At which share of Te replaced by S does the density of In3Sb3Te8Se (Cm) reach 5.01 g/cm³, within 0.08 g/cm³? Calculations with PBE+D3(BJ) in VASP answer this. We can run at 0, 37.5, 50, 75 and 100 %. No other settings are possible.

A run at 75 % comes first. It gives 5.44 g/cm³. Too high so far. To find the direction, we try 37.5 %. The result is 6.13 g/cm³. The last two runs, joined by a straight line, hit the target near 98 %. The closest available setting is 100 %, which gives 4.98 g/cm³. The tolerance is met, so the search ends. It took three runs in total.